We ask at which biaxial strain in the (001) plane the minimum direct gap of CeO2 (fluorite) reaches 3.512 eV, within 0.010 eV. HSE06 calculations in VASP 6.6.1 answer this. The structures come from an earlier relaxation with r2SCAN. Calculations are available only at 0, +0.75, +1.5 and +2.25 %.

At 0 %, the result is 3.652 eV.

The search began at an end of the available settings. That result exceeds the target. The next candidate is +1.5 %, on the only side left. It yields 3.511 eV. The result lies within the tolerance. The search ends after two runs.